A crystal with a chosen formation energy among crystals that contain calcium

There are 14 crystals that contain calcium to choose from. We want one with a formation energy of -2.41 eV/atom, give or take 0.10 eV/atom. We calculate one candidate at a time with PBEsol in Quantum ESPRESSO.

The table below lists the volume per atom of each candidate. These values come from earlier calculations.

| candidate | structure | volume per atom (Å³) |
|---|---|---|
| CaI2 | Pnnm | 39.757 |
| BaCaZr2O6 | I-42m | 13.748 |
| Ca6AsPN2 | Pmn2_1 | 20.601 |
| Ca2AuN | R3m | 19.476 |
| CaMnSi | P4/nmm | 19.123 |
| CaCdSn | P-62m | 25.396 |
| SrCaTiPbO6 | I-4 | 12.761 |
| BaCaRu2O6 | P4/mmm | 12.098 |
| CaHg2Sb2 | P-3m1 | 28.138 |
| Ca2TiPbO6 | I4/m | 12.430 |
| Ca3La3Sn2 | Pmmm | 30.608 |
| SrCa6Cd | P4/mmm | 37.254 |
| CaNbO3 | cubic perovskite | 12.635 |
| Ca2SbI | R-3m | 33.301 |

Earlier results for crystals that contain calcium show a trend. Those with a larger volume per atom mostly have a higher formation energy. I used this to choose the next candidate. The first candidate is Ca6AsPN2. Its formation energy comes out as -1.16 eV/atom. The value is too high, so the next crystal needs a smaller volume per atom. We try Ca2TiPbO6 (12.430 Å³) and get -2.44 eV/atom. It meets the target within the tolerance. The search needed two runs to find this crystal.